This example shows how to search 10 films that contain zirconium for a work function of 4.64 eV, to within 0.10 eV, by calculating the work function of one candidate at a time with r2SCAN in VASP.

Earlier calculations provide the following values of the mean nearest-neighbour distance for the candidates.

```
candidate,crystal structure,film,mean nearest-neighbour distance (Å)
ZrHfN2(010),Pmmn,6.8 Å,2.197
ZrNbC2(11-20),R-3m,9.6 Å,2.165
ZrTi2CN2(110),I4/mmm,6.6 Å,2.097
ZrHf4N5(010),Immm,9.0 Å,2.180
Zr3Ru2MoSi3(010),Amm2,5.9 Å,2.555
ZrBeB(11-20),P-6m2,5.1 Å,2.071
ZrSiS(100),P4/nmm,12.4 Å,2.571
ZrTa2C3(001),I4/mmm,6.8 Å,2.200
ZrNiP2(100),P4/nmm,7.2 Å,2.376
ZrHf3N4(010),C2/m,8.0 Å,2.159
```

A helpful pattern from earlier results on films that contain zirconium is that a larger mean nearest-neighbour distance usually comes with a larger work function. We follow it when choosing. We start with ZrHf3N4(010), whose work function comes out as 3.54 eV. Too low. Following the rule of thumb, we move to a larger mean nearest-neighbour distance and try ZrNiP2(100) (2.376 Å), which gives 4.58 eV. This is close enough, so this crystal is our answer after two runs.